Which of 12 crystals of two elements has an effective electron mass of 0.345 mₑ, within 0.050 mₑ? This was determined by calculating the effective electron mass of one candidate at a time in VASP with mBJ. The structures used were not relaxed with the present method but had been relaxed earlier with PBE. For each candidate, minimum direct gap is already known from earlier calculations and is listed here:

```json
[
  {"candidate": "GaP", "structure": "zinc blende", "minimum direct gap (eV)": 2.7},
  {"candidate": "NiF2", "structure": "rutile", "minimum direct gap (eV)": 6.4},
  {"candidate": "CO2", "structure": "P6_222", "minimum direct gap (eV)": 7.6},
  {"candidate": "SnO2", "structure": "rutile", "minimum direct gap (eV)": 2.5},
  {"candidate": "SbF3", "structure": "Fm-3m", "minimum direct gap (eV)": 4.5},
  {"candidate": "GeTe", "structure": "R3m", "minimum direct gap (eV)": 0.8},
  {"candidate": "TiO2", "structure": "P6_222", "minimum direct gap (eV)": 4.3},
  {"candidate": "ZrO2", "structure": "P4_2/nmc", "minimum direct gap (eV)": 5.0},
  {"candidate": "AlF3", "structure": "R-3c", "minimum direct gap (eV)": 11.2},
  {"candidate": "YF3", "structure": "Fm-3m", "minimum direct gap (eV)": 7.0},
  {"candidate": "GaP", "structure": "R-3m", "minimum direct gap (eV)": 1.8},
  {"candidate": "SiO2", "structure": "P3_121", "minimum direct gap (eV)": 8.5}
]
```

Since earlier results for crystals of two elements show that a larger effective electron mass is mostly found together with a larger minimum direct gap, the candidates were chosen accordingly.

1. ZrO2 was calculated first and gives 1.021 mₑ.
2. To bring the result down, SnO2 was tried, having a smaller minimum direct gap of 2.5 eV. It gives 0.272 mₑ.
3. Taking the last two results as a straight line, the target corresponds to a minimum direct gap of roughly 2.7 eV. GaP (zinc blende) (2.7 eV) is the nearest remaining candidate, and 0.345 mₑ is obtained for it.

The search therefore stops here, since this is the crystal that was sought.